We want the biaxial strain in the (001) plane at which Li2MnO2F (Cc) has a density of 3.72 g/cm³, to within 0.01 g/cm³, and we find it with PBEsol calculations in VASP. The choice is limited to the settings that can actually be calculated, namely -2, -1, 0, +1 and +2 %.

A first calculation at 0 % yields 3.80 g/cm³. The value so far is too high. Since stretching a crystal usually lowers its density, the next setting to try is +2 %, which gives 3.69 g/cm³.

A linear estimate from the last two runs points to about +1.5 %. The nearest setting we can use is +1 %, and it gives 3.74 g/cm³. The target of 3.72 g/cm³ turns out to lie in a gap between two neighbouring settings, +1 % and +2 %. Neither result is within the tolerance, so no setting qualifies. The closer one is +1 %, with 3.74 g/cm³, and a straight-line estimate between them places the target at about +1.4 %.